Finding a crystal of the required volume per atom among crystals of two elements

The question is which of 8 crystals of two elements has a volume per atom of 21.84 Å³, to within 0.60 Å³. The volume per atom is calculated for one candidate at a time with B3LYP in VASP. For guidance, the known mean atomic mass of each candidate:

| candidate | structure | mean atomic mass (u) |
|---|---|---|
| NaCl | rock salt | 29.22 |
| LiCl | rock salt | 21.20 |
| CdSe | zinc blende | 95.69 |
| InP | rock salt | 72.90 |
| PtSe | WC type | 137.03 |
| KCl | rock salt | 37.27 |
| PbSe | rock salt | 143.09 |
| MgO | WC type | 20.15 |

As a guide: in earlier results for crystals of two elements, a higher mean atomic mass usually came with a larger volume per atom.

First up is PbSe, which gives 31.15 Å³. That is too high, so a crystal with a lower mean atomic mass is next: InP, whose mean atomic mass is 72.90 u. It gives 21.80 Å³. This crystal meets the target of 21.84 Å³, so no further candidates need checking.